Calculations with PBEsol in GPAW tell us at which pressure the effective hole mass of K2ScTlBr6 (Fm-3m) equals 0.49 mₑ within 0.01 mₑ. Only the settings 0, 2, 4 and 8 GPa are available for a run, and the search stays within them.

At 0 GPa, the first calculation yields 0.58 mₑ. The search starts at the end of the available range, but the value there is too high. As a result, every remaining candidate lies on one side, and 2 GPa comes next. It yields 0.49 mₑ. The result falls within the tolerance, which completes the search.